This brief looks for the thickness of a hydrogen-capped film with (110) faces at which SiC (zinc blende) has an electron affinity of 2.848 eV, to within 0.040 eV. The calculations use r2SCAN and are run with GPAW 26.7.0. These calculations start from structures that had already been relaxed with PBE. For reference, the available settings are 6.2, 9.3, 12.4 and 15.5 Å, and no others.

A first run is made at 6.2 Å. The result is 2.478 eV.

Since the first run already used the outermost setting and fell short, only one side of the range is left to try. With 9.3 Å, the value comes out at 2.859 eV. That is close enough to the target of 2.848 eV, and the search stops here.